The question for KSbS2 (C2/c) is at which biaxial strain in the (001) plane its density reaches 3.05 g/cm³, within 0.01 g/cm³. We are answering it with r2SCAN calculations in VASP 6.6.1. We can carry out the calculations at -0.75, 0, +0.75 and +1.5 %, and at no other settings.

Starting from 0 %, we get 3.13 g/cm³. Our current value is too high, and stretching a crystal usually lowers its density. That tells us which side to search, so the next setting was +1.5 %, giving 3.05 g/cm³. This meets the target: +1.5 % gives 3.05 g/cm³, after two runs.